### Finding the right share of Si replaced by Ge for a chosen lattice parameter a in ZrTi3Si8 (Amm2)

At which share of Si replaced by Ge does the lattice parameter a of ZrTi3Si8 (Amm2) reach 7.1855 Å, within 0.0010 Å? Calculations with PBEsol in the unnamed plane-wave code can answer this. Runs were possible at a fixed set of settings only. These were 0, 4.17, 6.25 and 12.5 %.

The search begins at 6.25 %, with a result of 7.1745 Å.

That is too low. One run does not show which way to go, so we try 12.5 %. It gives 7.1851 Å. The value is within the tolerance. No further runs are needed.